Search for a target volume per atom among crystals of space group P4/mmm that contain lead

We search 12 crystals of space group P4/mmm that contain lead for a volume per atom of 30.702 Å³, within 0.700 Å³, calculating one candidate at a time with SevenNet-0 in SevenNet.

For all candidates, the mean atomic mass is known in advance:

\begin{tabular}{lr}
\hline
candidate & mean atomic mass (u) \\
\hline
SiGePb4 & 155 \\
TaRuPb2O6 & 79 \\
SrHfSnPbO6 & 69 \\
SrTiSnPbO6 & 56 \\
Sc2HfPbO6 & 57 \\
SrZrSnPbO6 & 60 \\
SrNb2PbO6 & 58 \\
Ba2Nb3PbO9 & 60 \\
SrTi2PbO6 & 49 \\
PbSnS2 & 98 \\
Ca2SnPbO6 & 50 \\
Pb2TeSe & 155 \\
\hline
\end{tabular}

For crystals of space group P4/mmm that contain lead, earlier results indicate that the volume per atom is mostly larger where the mean atomic mass is higher. The choice of candidates follows this.

A first calculation for SrTi2PbO6 gives 12.386 Å³. Below the target, the search moves to a higher mean atomic mass and takes SiGePb4 (155 u). This gives 30.637 Å³. This crystal meets the target of 30.702 Å³ within the tolerance, and the search stops.